# Screening crystals that contain caesium by band gap

Among 9 crystals that contain caesium, we seek one whose band gap is 2.65 eV within 0.10 eV, calculating candidates one by one with HSE06@PBE in GPAW. The geometries used here are those obtained from an earlier relaxation with PBE. For each candidate, the mean atomic mass is available beforehand, as shown below.

```
candidate     structure  mean atomic mass (u)
CsRbMg2F6         P-6m2                  38.1
Cs2LiInBr6        Fm-3m                  86.7
Cs2Te          P6_3/mmc                 131.1
CsAgCl2            Cmcm                  77.9
Cs2Se          P6_3/mmc                 114.9
CsAsH2O4         P2_1/m                  34.2
CsKBa4As2Br4       Imm2                  99.2
Cs2S           P6_3/mmc                  99.3
CsRbLu2Se4          P-1                 110.5
```

Which candidate to try is decided with reference to crystals that contain caesium, for which earlier work shows that a higher mean atomic mass is mostly accompanied by a smaller band gap.

The first candidate is CsKBa4As2Br4, whose band gap comes out at 1.72 eV. This is too low, so a crystal with a lower mean atomic mass is taken next: Cs2LiInBr6, whose mean atomic mass is 86.7 u. It gives 2.62 eV. As the value lies within the tolerance of the target, this crystal is the one sought, found after two runs.